### The band gap of BN (P6_3/mmc) as a function of strain along [1-100] under uniaxial stress

We look for the strain along [1-100] under uniaxial stress at which the band gap of BN (P6_3/mmc) reaches 3.37 eV, within 0.01 eV, using LDA in PySCF 2.15.1. The structures had been relaxed beforehand with rev-vdW-DF2. Only the settings -0.8, 0, +0.8 and +1.6 % are available for runs.

We start at +1.6 % and obtain 3.28 eV. Starting from an extreme setting left just one direction open once the first value proved too low. Next in line is 0 %, which yields 3.35 eV. Next, a linear estimate: about -0.46 %. The nearest available setting is -0.8 %, and it gives 3.37 eV. This lies within the tolerance of the target, so the search ends after three runs.

All runs, in the sequence in which they were carried out, are collected here.

| strain (%) | band gap (eV) |
|---|---|
| 1.6 | 3.28 |
| 0 | 3.35 |
| -0.8 | 3.37 |